At which biaxial strain in the (001) plane does ScNbO4 (P2/c) have a density of 4.68 g/cm³, to within 0.01 g/cm³? Calculations with PBEsol in CP2K are used to answer this. We can run the calculations at 0, +1, +2 and +3 %, and at no other settings.

Starting at 0 %, the calculation gives 4.83 g/cm³. At present the value is too high. Physics tells us that stretching a crystal usually lowers its density, so +1 % comes next. Its result is 4.78 g/cm³. Using a straight line through the two latest results gives about +3.0 %, and the run at +3 %, the nearest setting, gives 4.68 g/cm³. With this result inside the tolerance, no further runs are needed.